Our task is to find, among 10 crystals that contain aluminium, a crystal with an effective electron mass of 0.04 mₑ, within 0.01 mₑ. Each candidate gets its own RPBE+D3 calculation in VASP.

Earlier calculations tell us the minimum direct gap of all the candidates. Let us write them down.

```
candidate          minimum direct gap (eV)
InAlN2 (Pmn2_1)                        1.0
Al4SbAs3 (P3m1)                        0.7
AlGaIn2S6 (P-6m2)                      0.3
AlGaIn2O6 (P-6m2)                      2.0
InAlSb2 (Pmn2_1)                       0.4
Ga3AlAs4 (Amm2)                        0.7
AlB3As4 (P-43m)                        0.9
Al2SbAs (P-4m2)                        0.8
AlInAs2 (Pmn2_1)                       0.6
AlInP2 (Pmn2_1)                        1.6
```

For crystals that contain aluminium, earlier results tell us something useful: when the minimum direct gap is larger, the effective electron mass is mostly larger too. So we let the minimum direct gap steer the search. We begin with AlInAs2 and get 0.06 mₑ. That is too high, so we pick a crystal with a smaller minimum direct gap: InAlSb2, at 0.4 eV, which gives 0.04 mₑ. This crystal meets 0.04 mₑ, and we need to look no further.